### Finding the biaxial strain in the (001) plane that gives InP (zinc blende) its wanted maximum zone-centre phonon frequency without LO shift

For InP (zinc blende), we search for the biaxial strain in the (001) plane that brings the maximum zone-centre phonon frequency without LO shift to 303.7 cm⁻¹, within 1.0 cm⁻¹. Each run uses Vashishta in LAMMPS 22 Jul 2025. Only the settings -1.2, 0, +1.2 and +2.4 % are available for a run, and the search stays within them.

The search begins at 0 %, which gives 320.4 cm⁻¹.

Too high, and with only one run we cannot yet choose a direction. At -1.2 %, the second run yields 328.9 cm⁻¹.

A linear estimate from the last two runs puts the target near +2.4 %. We run the nearest available setting, +2.4 %, and obtain 303.4 cm⁻¹.

That is close enough to the target of 303.7 cm⁻¹, and the search ends here.